The question is at which strain along [010] under uniaxial stress the minimum direct gap of GaInSeS2 (Cmc2_1) reaches 1.379 eV, within 0.005 eV. I answer it with LDA calculations in CP2K 2026.2. The set of settings I can compute is fixed to -2.25, -1.5, -0.75 and 0 %, and no other setting can be checked.

Run 1 is at -1.5 %. It gives 1.346 eV. This is too low. With only one run, I cannot tell which way to go, so I try -2.25 % next. It gives 1.305 eV.

Drawing a straight line through the last two runs puts the target at roughly -0.90 %. I take -0.75 %, the nearest available, and get 1.380 eV. That meets the target of 1.379 eV within the tolerance, and the search ends after three runs.